For C (diamond), which shear strain between [001] and [110] brings the band gap to 5.21 eV, give or take 0.01 eV? We find out by running HSE06 in the unnamed plane-wave code. Only the settings 0, +1.12, +2.25 and +3.38 % can actually be computed here.

We start at 0 % and get 5.34 eV.

We started at the edge of the range and landed too high. From here the search can only go one way, so we try +1.12 %. This gives 5.31 eV.

Closer, but short of the target, so the next run is at +3.38 %, a bit further. Result: 5.22 eV.

This is within tolerance: 5.22 eV at +3.38 %, found in three runs.